# Searching among point defects in crystals that contain nitrogen for a given substitution energy

This section searches 9 point defects in crystals that contain nitrogen for a substitution energy of 3.469 eV, with a tolerance of 0.200 eV. The substitution energy is calculated for each candidate in turn, with PBEsol in the unnamed code.

The table below lists the change in volume per atom of every candidate, taken from earlier calculations.

```
candidate   crystal structure                      defect  change in volume (%)
Zr2Ti3N5                 R-3m   V-doped, cell of 40 atoms                  −0.4
TaN                   WC type   V-doped, cell of 36 atoms                  −1.0
Ga3AlN4                  P3m1   C-doped, cell of 32 atoms                   0.7
Zn2GaNO2               Cmc2_1  Pb-doped, cell of 36 atoms                   3.2
Sc2GaIn2N5                R3m   O-doped, cell of 40 atoms                   0.0
InN                  wurtzite  Sb-doped, cell of 36 atoms                   4.9
MoN                   WC type  Bi-doped, cell of 36 atoms                   3.7
ZrHf2Ti2N5               C2/m  Mo-doped, cell of 30 atoms                   0.2
WMoN2                    P3m1   O-doped, cell of 32 atoms                   0.2
```

For point defects in crystals that contain nitrogen, earlier results suggest that the substitution energy is mostly higher where the change in volume per atom is larger. The choice of candidates follows this trend. The search starts with V-doped Zr2Ti3N5, whose substitution energy comes out as 1.629 eV. That is too low, so a crystal with a larger change in volume per atom comes next: Mo-doped ZrHf2Ti2N5, whose change in volume per atom is 0.2 %. It gives 2.753 eV. Joining the last two results with a straight line points to a change in volume per atom of roughly 0.6 %. Of those left, C-doped Ga3AlN4, at 0.7 %, is nearest. It gives 3.564 eV. That matches the target of 3.469 eV, and the search stops with this crystal.